## The biaxial strain in the (001) plane that brings CsSnBrCl2 (P4/mmm) to the wanted mean nearest-neighbour distance

At what biaxial strain in the (001) plane does CsSnBrCl2 (P4/mmm) reach a mean nearest-neighbour distance of 3.0805 Å, to within 0.0030 Å? I run SCAN calculations in VASP to answer that. Keep in mind that the setup allows 0, +1, +2 and +3 % and nothing else.

The first result, at 0 %, is 3.0367 Å. The value so far is too low. Since stretching a crystal usually moves its atoms apart, I move to +2 %, which gives 3.0820 Å.

That is within the tolerance, and the search stops here. By interpolation between the runs, the value would be exactly 3.0805 Å at about +1.93 %.